Question: at which share of S replaced by Sb does the lattice parameter c of Zn3SeS2 (Cm) reach 9.424 Å, within 0.020 Å? Calculations with CHGNet 0.3.0 in the chgnet package are used to answer it. Runs are possible only at the following settings: 0, 8.33, 12.5 and 25 %.

Run 1 is made at 0 %. Result: 9.355 Å. The first run used the outermost setting and gave a value that is too low. Only settings on one side remain, so the next run uses 8.33 %. It gives 9.423 Å. This meets the target of 9.424 Å within the tolerance, and the search is complete after two runs.